At what biaxial strain in the (110) plane does AlBN2 (P-4m2) reach a volume per atom of 8.20 Å³, to within 0.03 Å³? Calculations with PET-OMat-S in UPET answer this. The runs are restricted to -3, -1.5, 0, +1.5 and +3 %. No other settings can be used.

We start at 0 %, which gives 8.14 Å³.

The value so far is too low. Since stretching a crystal usually gives it more volume, the next run moves to +1.5 %, which gives 8.28 Å³. Between the neighbouring settings 0 % and +1.5 % the result crosses 8.20 Å³, but neither run is within the tolerance, so no available setting will do. The closest result is 8.14 Å³, from 0 %. A linear estimate places the target at about +0.6 %.